## Searching crystals of space group P4/mmm for one with the wanted volume per atom

My goal was to find, among 12 crystals of space group P4/mmm, one whose volume per atom comes to 23.10 Å³ within 0.70 Å³. I ran PBE calculations in the unnamed code for one candidate at a time.

The mean atomic mass is already known for every candidate, and I list it below.

| candidate | mean atomic mass (u) |
|---|---|
| YNbTl | 128.73 |
| LiAgC | 42.27 |
| AgPbCl4 | 76.14 |
| B3Sb2P | 51.15 |
| WSi4B | 51.16 |
| Al4Ni3Pd | 48.80 |
| Ir4W | 190.54 |
| PtGe5 | 93.04 |
| CoNiO2 | 37.41 |
| PtB10 | 27.56 |
| AlP5 | 30.31 |
| HfO3 | 56.62 |

For crystals of space group P4/mmm, previous results suggest that a higher mean atomic mass tends to mean a larger volume per atom, and I picked candidates accordingly.

First up was Al4Ni3Pd, at 12.76 Å³. That was too low. I tried PtGe5 next, with a mean atomic mass of 93.04 u, which is higher, and found 20.34 Å³. Too low. Next I took YNbTl, whose mean atomic mass is higher (128.73 u), and got 32.94 Å³. After three runs, I have to stop the search without a match. Going by the results so far and the rule I used to pick candidates, the crystal we want should have a mean atomic mass between 93.04 u and 128.73 u, but none of the candidates I haven't tried yet falls in that range. The closest I got was PtGe5's, at 20.34 Å³.